Which of these 12 crystals of two elements has a minimum direct gap of 7.0 eV, within 0.3 eV? I calculate the minimum direct gap one candidate at a time, with G0W0@PBEsol in VASP. The geometries come from an earlier r2SCAN relaxation.

The mean atomic mass is known in advance for all candidates:

```
candidate     structure  mean atomic mass (u)
BeF2           fluorite                  15.7
SiS2             C222_1                  30.7
GaAs        zinc blende                  72.3
LiBr          rock salt                  43.4
Al2O3            Cmc2_1                  20.4
MgO           rock salt                  20.2
SiGe               Ama2                  50.4
SiGe5              P3m1                  65.2
Sr2Si      antifluorite                  67.8
GeC                P3m1                  42.3
AlAs        zinc blende                  51.0
MgSe          rock salt                  51.6
```

Earlier results for crystals of two elements show that those with a higher mean atomic mass mostly have a smaller minimum direct gap. I use this to choose candidates.

First candidate: SiGe. Result: 0.9 eV. That is below the target. Next is BeF2, with a lower mean atomic mass of 15.7 u. Result: 11.0 eV. Linear estimate: the target lies near a mean atomic mass of 29.4 u. The closest remaining candidate is SiS2 (30.7 u), which gives 4.1 eV. The last two results, joined by a straight line, point to a mean atomic mass of about 24.4 u. I pick Al2O3, at 20.4 u, and get 7.2 eV. So this is the one, and I stop here.